The task is to find, among 10 crystals that contain oxygen, one with a density of 5.0 g/cm³, within 0.1 g/cm³. Candidates are calculated one after another with MACE-MPA-0 in MACE 0.3.16.

Each candidate is listed with its mean atomic mass, which is known beforehand.

| candidate | structure | mean atomic mass (u) |
|---|---|---|
| BaCaHf2O6 | Fm-3m | 63.0 |
| NaAlO2 | R-3m | 20.5 |
| ZnBeO2 | Cm | 26.6 |
| Mg2Zn2CdCuO6 | Cm | 37.6 |
| Li8GeO6 | P6_3cm | 14.9 |
| Sr5CaGeSnO2 | Amm2 | 70.2 |
| NaInO | P4/mmm | 51.3 |
| LaTiSeO2 | P4/mmm | 59.5 |
| InSbS2O2 | Cmmm | 55.4 |
| LuSc2BiO6 | P4/mmm | 57.0 |

For crystals that contain oxygen, earlier results suggest that the density is mostly higher where the mean atomic mass is higher. We use this as a guide.

The first candidate is ZnBeO2, and its density comes out as 4.7 g/cm³. This is too low, so we move to a crystal with a higher mean atomic mass: Mg2Zn2CdCuO6, with 37.6 u. It gives 4.8 g/cm³. We next take LaTiSeO2, whose mean atomic mass of 59.5 u is closest to the linear estimate of 59.6 u from the last two results. It gives 6.1 g/cm³. Since the result is above the target, the next candidate should have a lower mean atomic mass. We choose NaInO (51.3 u), which gives 5.1 g/cm³. This matches the target of 5.0 g/cm³ within the tolerance, so this crystal is the one we were looking for, found after four runs.